### Matching a wanted band gap within crystals that contain gallium

Which of these 13 crystals that contain gallium comes to a band gap of 2.036 eV, within 0.200 eV? Each is calculated in turn with HSE06 using VASP. The structures used here had first been relaxed with PBEsol. The table below gives the known mean atomic mass of every candidate.

| candidate | mean atomic mass (u) |
|---|---|
| Al2GaSb2P (P3m1) | 66.4 |
| Ga2In4Sb3As3 (P3m1) | 99.1 |
| Ga5InAs5N (P3m1) | 71.0 |
| AlGa3In2Sb3As3 (P1) | 88.0 |
| GaInSbP (I2_12_12_1) | 84.3 |
| Ga5InSbAs5 (P3m1) | 80.0 |
| ScGaP2O8 (P-4) | 25.4 |
| Al3GaBi2SbP (Cm) | 90.2 |
| Al4Ga2As5P (P3m1) | 54.4 |
| Al3GaSb4 (R3m) | 79.7 |
| LiGaSe2 (P-4m2) | 58.7 |
| MgZnAl2Ga2O8 (Imm2) | 29.4 |
| LiGa2AgO4 (P3m1) | 39.8 |

Earlier results for crystals that contain gallium show that those with a higher mean atomic mass mostly have a smaller band gap. This guides the choice among the candidates.

First comes Al3GaSb4, whose band gap is 1.346 eV. Too low. The next candidate should have a lower mean atomic mass, so we take Ga5InAs5N (71.0 u). Its result is 0.000 eV. Against the rule of thumb, Ga5InAs5N lies further from the target. Other factors than the mean atomic mass play a part, and we go on. To raise the result, we choose Al4Ga2As5P, whose mean atomic mass of 54.4 u is lower. The calculation gives 1.905 eV. Its value matches the target of 2.036 eV within the tolerance, so this is the crystal the search looked for.